**BaTiO3 (cubic perovskite): finding the biaxial strain in the (001) plane that gives a chosen maximum zone-centre phonon frequency without LO shift**

I looked for the biaxial strain in the (001) plane at which the maximum zone-centre phonon frequency without LO shift of BaTiO3 (cubic perovskite) hits 478.2 cm⁻¹ (tolerance 2.0 cm⁻¹), using PBEsol in VASP. Runs are only available at -2.4, -1.6, -0.8 and 0 %.

First run at 0 %, result 467.5 cm⁻¹.

-0.8 % comes next, because the first run sat at the limit of the settings and fell short, leaving only one side. It gives 479.0 cm⁻¹. This is within the tolerance, and the search is done.